The task is to find the share of Rh replaced by Ru at which Rh (fcc) has a volume per atom of 13.497 Å³, within 0.006 Å³, using PBEsol in VASP. The choice is limited to 0, 25, 50, 75 and 100 %, since runs are possible only there.

A first run at 25 % yields 13.447 Å³. This is too low, and one run does not show which way to go, so a second run follows at 75 %. It gives 13.380 Å³. The step moved away from the target. Going to the other side, at 0 %, gives 13.494 Å³. The search therefore ends, since the result is within the tolerance.

Below, each run appears in the order in which it was made.

```
share replaced (%),volume per atom (Å³)
25,13.447
75,13.380
0,13.494
```